**The volume per atom of Mg3ZnCd4Te8 (I-4m2) as the pressure is varied**

Using VASP and PBEsol, we look for the pressure at which the calculated volume per atom of Mg3ZnCd4Te8 (I-4m2) equals 32.319 Å³, allowing a deviation of 0.060 Å³. Only 0, 0.5, 1 and 1.5 GPa are available as settings for the runs, and any answer must be chosen from among them.

The first calculation, at 0 GPa, yields 33.060 Å³. Our current result is too high, and we know that pressure lowers the volume per atom. This tells us which side of the range to search, and the next run, with 0.5 GPa, gives 32.669 Å³. If we draw a straight line through the two most recent results, it meets the target near 0.95 GPa. We therefore run at 1 GPa, the closest setting we can use, and get 32.296 Å³. The result is within the accepted tolerance, so we can stop.

The following table gathers the runs just described, keeping the order in which they were done.

```
pressure (GPa)  volume per atom (Å³)
0                             33.060
0.5                           32.669
1                             32.296
```